Using PBEsol in VASP 6.6.1, I vary the thickness of a film with (001) faces until the electron affinity of ScGaN2 (Fd-3m) is 2.659 eV to within 0.020 eV. My runs have to be done at one of 4.4, 6.5, 8.7 and 10.9 Å.

Starting at 6.5 Å, I get 2.847 eV. Above target. One run is not enough to choose a direction, so next is 8.7 Å, giving 2.964 eV. Wrong direction. Next is 4.4 Å, on the other side, which gives 2.669 eV. This is within tolerance, so the search ends after three runs.